Among 13 crystals that contain calcium, we want one with a band gap of 5.0 eV, accepting a deviation of up to 0.1 eV. The candidates are run one by one with PBE in FLEUR. We did not relax the structures with the same method. They had been relaxed with PBEsol before these calculations.

The candidates and their known mean atomic mass are listed in the table.

```
candidate,structure,mean atomic mass (u)
CaTiO3,R3m,27
SrCa2La,P4/mmm,77
CaPd2,cubic Laves,84
Ba3CaRu2O9,P-3m1,53
Ca4OF6,P4_2/nmc,26
CaMgH4,I4_1md,11
SrCaPBr,P4/mmm,60
Sr3Ca3Hg4,Amm2,119
CaAl2Se4,I-4,59
CaLaAlO4,I4mm,39
CaCd2Sb2,P-3m1,102
CaMg2,I4/mmm,30
CaY2Te2Se2,P2/m,90
```

For crystals that contain calcium, previous results suggest that the mean atomic mass and the band gap tend to move in opposite directions: a higher mean atomic mass mostly means a smaller band gap. The search makes use of this.

The search begins with Sr3Ca3Hg4, with a band gap of 0.0 eV. Too low. We therefore moved to a lower mean atomic mass and took Ca4OF6, with 26 u. It yields 5.0 eV. The result lies close enough to 5.0 eV, which makes this crystal the one we wanted. The search ended after two runs.